## Searching crystals that contain iridium for a wanted density

We have 9 crystals that contain iridium. We want one with a density of 18.6 g/cm³, give or take 0.5 g/cm³. Each candidate is calculated separately with PET-MAD-S 1.6 in UPET 0.3.1.

For each candidate, the mean atomic mass is already known. Here it is:

| candidate | mean atomic mass (u) |
|---|---|
| Ti3IrSi4 (Pm) | 56.0 |
| IrMoO5 (Amm2) | 52.6 |
| GaIr (R-3m) | 131.0 |
| CaIrSi3 (I4mm) | 63.3 |
| LiGa2Ir (Heusler) | 84.7 |
| CuIr (WC type) | 127.9 |
| NaYCu5Ir5 (Cmm2) | 115.9 |
| Ir2RuW (Pmm2) | 167.3 |
| IrW (P4/mmm) | 188.0 |

We can lean on earlier results for crystals that contain iridium. In those, the density is mostly higher where the mean atomic mass is higher. So we pick candidates with that in mind.

We calculate CaIrSi3 first and get 6.0 g/cm³.

The value is below the target. Next comes a crystal with a higher mean atomic mass: Ir2RuW, at 167.3 u. Its result is 19.3 g/cm³.

Too high. We move to GaIr, whose mean atomic mass is lower at 131.0 u. That gives 15.2 g/cm³.

Look at the window first. By our rule and the results, the mean atomic mass we want sits between 131.0 u and 167.3 u. Now look at what is left to try. Nothing untried lands between those two values. The nearest result came from Ir2RuW, with 19.3 g/cm³.